The ionisation energy across films with (100) faces and how to hit a target

Using GPAW with PBEsol, we calculate the ionisation energy of 12 films with (100) faces one at a time until one comes within 0.100 eV of 5.391 eV. We used crystal structures relaxed earlier with PBE. The band gap of every candidate is already known from earlier calculations. The table below collects these values.

| candidate | crystal structure | film | band gap (eV) |
|---|---|---|---|
| AlGa4P5(100) | Imm2 | 3.9 Å | 1.977 |
| ZnGeN2(100) | Pna2_1 | 8.3 Å | 1.106 |
| SnO2(100) | – | 7 Å, O at the surface | 1.457 |
| NaLiC2(100) | Imm2 | 6.1 Å | 3.300 |
| Al4GaAs5(100) | Imm2 | 6.1 Å | 0.297 |
| Al3Ga2As5(100) | – | 8 Å, As at the surface | 1.115 |
| SiO2(100) | – | 8 Å, O at the surface | 4.437 |
| HfSiSe(100) | P4/nmm | 7.1 Å | 0.201 |
| AlIn2N3(100) | – | 10 Å, In at the surface | 0.769 |
| MgTaNbO6(100) | P4_2nm | 7.2 Å | 2.552 |
| GeSnO4(100) | Cmmm | 9.8 Å | 0.510 |
| GaIn4As5(100) | Imm2 | 6.5 Å | 0.517 |

Earlier results for films with (100) faces show that those with a larger band gap mostly have a higher ionisation energy, which helps guide the choice here.

Our first calculation, for GeSnO4(100), yields 7.775 eV.

With the result above the target, we try HfSiSe(100), whose band gap of 0.201 eV is smaller. Its result is 4.955 eV.

The last two results, joined by a straight line, suggest a band gap of about 0.249 eV. The closest remaining match is Al4GaAs5(100), with 0.297 eV, giving 5.340 eV.

This crystal fits the target of 5.391 eV, which ends the search.